Among 12 films with (111) faces, one is sought whose surface energy equals 0.91 J/m², to within 0.08 J/m². Candidates are calculated one after another with CHGNet 0.3.0, using the chgnet package. Earlier calculations provide the mean nearest-neighbour distance of each candidate, as listed in the following table.

| candidate | crystal structure | film | mean nearest-neighbour distance (Å) |
|---|---|---|---|
| Au(111) | fcc | 16.8 Å | 2.910 |
| W(111) | bcc | 10.1 Å | 2.651 |
| Tb3Al(111) | Cu3Au type | 5.5 Å | 3.167 |
| MgAg3(111) | Cu3Au type | 9.6 Å | 2.898 |
| Ni3Pd(111) | Cu3Au type | 6.3 Å | 2.518 |
| VPt3(111) | Cu3Au type | 8.9 Å | 2.633 |
| Cu2O(111) | Pn-3m | 9.9 Å | 1.841 |
| Cs2PtI6(111) | Fm-3m | 13.0 Å | 3.020 |
| Mo(111) | bcc | 7.3 Å | 2.586 |
| Ni(111) | fcc | 16.0 Å | 2.469 |
| FePd3(111) | Cu3Au type | 6.6 Å | 2.668 |
| YSn3(111) | Cu3Au type | 8.0 Å | 3.244 |

The choice of candidates rests on earlier findings for films with (111) faces, according to which their mean nearest-neighbour distances and surface energies mostly vary in opposite directions. Starting with Cs2PtI6(111), the calculated surface energy amounts to 0.02 J/m². This result is too low, so a crystal with a smaller mean nearest-neighbour distance is taken next: W(111), whose mean nearest-neighbour distance is 2.651 Å. It gives 2.97 J/m². According to a straight line through the two most recent results, the target corresponds to a mean nearest-neighbour distance of about 2.909 Å. The candidate closest to this value is Au(111), with 2.910 Å, and it produces 0.36 J/m². The last two results, taken along a straight line, suggest a mean nearest-neighbour distance near 2.855 Å. Among those not yet calculated, MgAg3(111) comes closest at 2.898 Å. Its result is 0.37 J/m². As the result is too low, FePd3(111) is chosen next, its mean nearest-neighbour distance of 2.668 Å being smaller. It produces 0.89 J/m². The result matches the target of 0.91 J/m², so this crystal is the one sought, found after five runs.